Adjusting biaxial strain in the (11-20) plane to reach a target in-plane stress in ZnO (wurtzite)

Calculations with PBE in GPAW are used to find at which biaxial strain in the (11-20) plane the in-plane stress of ZnO (wurtzite) equals −4.61 GPa, within 0.50 GPa. Calculations are available only at -3, -1.5, +1.5 and +3 %.

The calculation at +3 %, the first in the series, gives 5.73 GPa. So far the value is too high. It is known that more stretching needs more tensile stress, and this points to +1.5 % as the next setting. The calculation there gives 2.80 GPa. The direction was right, but the step was too short. A run at −1.5 %, further along, gives −2.59 GPa. A linear estimate from the two latest runs gives about −2.6 %. Running at −3 %, the closest available setting, yields −4.89 GPa. The target is reached within the tolerance, and the search finishes here.